# Mean nearest-neighbour distance of BaHg (CsCl type) as a function of pressure

The aim is to find the pressure at which the mean nearest-neighbour distance of BaHg (CsCl type) reaches 3.504 Å, within 0.003 Å. This is determined with PBEsol calculations in Quantum ESPRESSO 7.5. Runs are available at 0, 0.5, 1 and 1.5 GPa and at no intermediate or further settings.

The first calculation is done at 0 GPa and gives 3.540 Å. So far the result is too high. From physics, pressure usually brings the atoms closer together. Accordingly, 1 GPa was run next, and it gave 3.504 Å. This meets the target within the tolerance. The search stops here, with two runs made in total.